The question is which of the 14 crystals of two elements reaches a density of 4.82 g/cm³ within 0.20 g/cm³. Each candidate gets its own calculation with CHGNet 0.3.0 in the chgnet package.

The candidates and their known mean atomic mass are as follows:

\begin{tabular}{lrr}
\hline
candidate & structure & mean atomic mass (u) \\
\hline
VN & WC type & 32 \\
CaTl3 & Cu3Au type & 163 \\
RuGe & P2\_13 & 87 \\
Al2Co & CdI2 type & 38 \\
LiPt2 & cubic Laves & 132 \\
GeO2 & P3\_221 & 35 \\
ZnO & wurtzite & 41 \\
MoO2 & P4\_2/mnm & 43 \\
GeTe & rock salt & 100 \\
ZnCu & CsCl type & 64 \\
NiSe & R3m & 69 \\
CrSi & P2\_13 & 40 \\
Ti4O5 & I4/m & 30 \\
WO3 & P4/nmm & 58 \\
\hline
\end{tabular}

Among crystals of two elements, those with a higher mean atomic mass mostly have a higher density. Earlier results show this. The search uses it.

First comes MoO2, with a density of 5.80 g/cm³. This is above the target. A candidate with a lower mean atomic mass is needed, and Ti4O5 (30 u) is chosen. It gives 4.86 g/cm³. This crystal matches the target. The search ends after two runs.